We search 10 crystals that contain aluminium for one with a formation energy of -1.34 eV/atom, give or take 0.03 eV/atom, running PBEsol in VASP 6.6.1 for one candidate at a time. The table lists the mean nearest-neighbour distance of every candidate, taken from earlier calculations.

```
candidate	mean nearest-neighbour distance (Å)
Al2Cu2TeS3 (C2)	2.314
LuAlIn2 (P4/mmm)	3.107
YAl4N5 (R-3m)	2.090
Al2Ga (P-3m1)	2.850
AlInSbP (Cm)	2.525
AlGaRh2 (R-3m)	2.567
Al3Ga2P5 (Imm2)	2.362
Ti3AlC (Pm-3m)	2.242
Al5Ni2Ru3 (P2/m)	2.506
Al4In2SbAs3P2 (Cm)	2.450
```

Within crystals that contain aluminium, earlier results show that a larger mean nearest-neighbour distance mostly means a higher formation energy. The search relies on this rule for these crystals only.

1. We start with AlInSbP and get -0.15 eV/atom.
2. Too high. We pick YAl4N5 with a smaller mean nearest-neighbour distance of 2.090 Å and obtain -1.32 eV/atom.

The result meets the target of -1.34 eV/atom, so this crystal is the answer.